To identify which of 14 films that contain phosphorus had a minimum direct gap of 1.46 eV within 0.04 eV, the candidates were calculated individually with PBE in GPAW 26.7.0. Values of the mean nearest-neighbour distance for each candidate were available from earlier calculations and are listed in the following table.

\begin{tabular}{lrrr}
\hline
candidate & crystal structure & film & mean nearest-neighbour distance (Å) \\
\hline
AlP(110) & zinc blende & 13.6 Å & 2.363 \\
YPbPSe(110) & P4/mmm & 11.8 Å & 2.843 \\
Li3PSe4(100) & I-42m & 14.9 Å & 2.340 \\
Al3BP4(010) & Cm & 3.7 Å & 2.107 \\
AlGa2AsP2(11-20) & P3m1 & 7.8 Å & 2.386 \\
Ga2AsP(11-20) & R3m & 5.9 Å & 2.410 \\
InP(110) & zinc blende & 6.3 Å & 2.555 \\
BaAl2P2(11-20) & P6\_3/mmc & 7.9 Å & 2.493 \\
Na3P(0001) & P6\_3/mmc & 8.8 Å & 2.908 \\
ZnSnAsP(010) & Cc & 4.1 Å & 2.416 \\
Al5As3P2(110) & – & 10 Å, P at the surface & 2.413 \\
ZnGeAsP(11-20) & R3m & 8.0 Å & 2.383 \\
BaCd2P2(11-20) & P-3m1 & 8.9 Å & 2.737 \\
Al2AsP(11-20) & P3m1 & 5.9 Å & 2.378 \\
\hline
\end{tabular}

Earlier work on films that contain phosphorus had shown a general tendency for a larger mean nearest-neighbour distance to accompany a smaller minimum direct gap, and the search followed this tendency.

The first candidate was ZnGeAsP(11-20), whose minimum direct gap came out as 0.50 eV. Being too low, the result led to the choice of Li3PSe4(100), a crystal with a smaller mean nearest-neighbour distance of 2.340 Å, which yielded 1.43 eV. The value agreed with the target of 1.46 eV, so this crystal was taken as the one sought.